At which pressure does the band gap of MgHgS2 (P-4m2) reach 2.089 eV, within 0.010 eV? To answer this I ran calculations with G0W0@PBE in ABINIT. Before these calculations, the structures were relaxed with PBEsol. Please keep in mind that the runs are restricted to 0, 1, 2 and 4 GPa.

At 0 GPa, the first calculation gave 2.036 eV. 2 GPa was tried next, because the first run, made at the end of the range of settings, gave a value that was too low and left candidates on one side only. It gave 2.143 eV. Drawing a straight line through the last two results, one arrives at about 1.0 GPa. The closest setting available is 1 GPa, and it gave 2.091 eV. As this is within the tolerance, no further runs were needed. The search took three runs in total.

I have collected all of these runs in the following table, in chronological order.

| pressure (GPa) | band gap (eV) |
|---|---|
| 0 | 2.036 |
| 2 | 2.143 |
| 1 | 2.091 |